Which of these 10 crystals that contain aluminium has a maximum zone-centre phonon frequency without LO shift of 535.73 cm⁻¹, within 20.00 cm⁻¹? I calculate the maximum zone-centre phonon frequency without LO shift one candidate at a time, with SevenNet-0 in SevenNet.

I start from the bulk moduli calculated earlier for each candidate.

\begin{tabular}{lr}
\hline
candidate & bulk modulus (GPa) \\
\hline
AlCuAg (half-Heusler) & 95.4 \\
La3AlO6 (R-3) & 117.9 \\
BaLaAlO4 (I4mm) & 121.0 \\
AlAuO2 (R-3m) & 177.6 \\
AlGaInN3 (I4mm) & 165.4 \\
Al3In3Sb4As2 (Cm) & 45.1 \\
Al2SbAs (R3m) & 55.0 \\
AlInS3 (R-3) & 71.6 \\
AlInBiSb (R3m) & 35.8 \\
Al3Ga2BiAs4 (R3m) & 56.0 \\
\hline
\end{tabular}

My choice follows earlier results for crystals that contain aluminium, in which the maximum zone-centre phonon frequency without LO shift is mostly higher where the bulk modulus is higher.

1. First candidate: Al2SbAs. Result: 313.54 cm⁻¹.
2. Below target. The next choice is La3AlO6, with a higher bulk modulus of 117.9 GPa, giving 546.84 cm⁻¹.

This is the crystal I was looking for.